This section searches for the biaxial strain in the (001) plane that gives AlGa3P2N2 (Cmm2) a volume per atom of 15.439 Å³, within 0.020 Å³, using PBEsol+D3(BJ) in SIESTA. The available settings are 0, +1.2, +2.4 and +3.6 %. Calculations at any other setting cannot be requested.

At 0 %, the first calculation gives 15.129 Å³.

The next run uses +2.4 %. It was chosen because the value so far is too low and because stretching a crystal usually gives it more volume. The result is 15.437 Å³. The result is within the tolerance, which ends the search.